We look for the share of As replaced by Sb that brings the volume per atom of In2AsP (P3m1) to 26.81 Å³ (tolerance 0.10 Å³), calculating with PET-OMAD-S+D3(BJ) in UPET. Calculations can be done at 0, 33.3, 66.7 and 100 % and at no other setting.

We start at 66.7 % and get 27.80 Å³. The value is above the target. To see which way the setting acts, we try 0 % and get 25.99 Å³. A linear estimate from the last two points puts the target near 30 %. We run the closest available setting, 33.3 %, and get 26.86 Å³. That is within the tolerance, so the search stops here.